Adjusting the pressure until ZrSiC2 (R3m) has the wanted lattice parameter c

I search for the pressure that gives ZrSiC2 (R3m) a lattice parameter c of 16.6667 Å, within 0.0200 Å. The runs use r2SCAN in VASP 6.6.1. The available runs cover 0, 5, 10 and 20 GPa, with nothing in between.

Starting at 0 GPa, I get a value of 16.9035 Å.

At this point the result is too high, and pressure usually shortens the lattice parameters. That points to 10 GPa, and the run there gives 16.6748 Å.

It falls within the tolerance, which ends the search after two runs.